The question was at which biaxial strain in the (001) plane the strain normal to the plane of Ba2CaMoO6 (Fm-3m) reached -0.76 %, within 0.20 %. We answered it with PET-OMat-S calculations in UPET. We could run the calculations at -3, -1.5, +1.5 and +3 % and at no other settings.

The first run was at +3 %. It gave -1.50 %. So far the result was too low. It is known that a crystal that is stretched in a plane usually gets thinner across it. That pointed to -1.5 % as the next setting. The run gave 0.89 %. We drew a straight line through the last two results. It hit the target near +1.6 %. We ran the closest setting, +1.5 %, and got -0.79 %. The target was -0.76 %, and this result fell within the tolerance. The search ended.